# Longitudinal speed of sound among elemental crystals

Target: longitudinal speed of sound of 2.8 km/s, tolerance 0.1 km/s, among 12 elemental crystals. Longitudinal speed of sound is computed per candidate, using PBEsol in Quantum ESPRESSO.

For each candidate, volume per atom is already known from earlier calculations:

```
candidate,volume per atom (Å³)
Os (hcp),13.9
Ir (hcp),14.1
La (P6_3/mmc),34.4
Pt (P6_3/mmc),15.0
Y (hcp),31.2
Na (hcp),36.5
W (bcc),15.7
Ru (fcc),13.4
Re (fcc),14.6
Ir (fcc),14.0
Ag (hcp),16.7
C (diamond),5.6
```

The choice follows a trend seen before in elemental crystals. A larger volume per atom there mostly means a lower longitudinal speed of sound.

First candidate: Ru. Longitudinal speed of sound: 7.0 km/s.

The result is above target, so Ag, with a larger volume per atom of 16.7 Å³, is next. It gives 3.9 km/s.

This is too high, so a crystal with a larger volume per atom comes next: Y, whose volume per atom is 31.2 Å³. It gives 4.1 km/s.

Y breaks the rule of thumb. Other factors besides volume per atom matter here. Result too high. Next candidate La, volume per atom 34.4 Å³, larger than before. Result 2.8 km/s.

Match found after four runs: this is the crystal that was sought.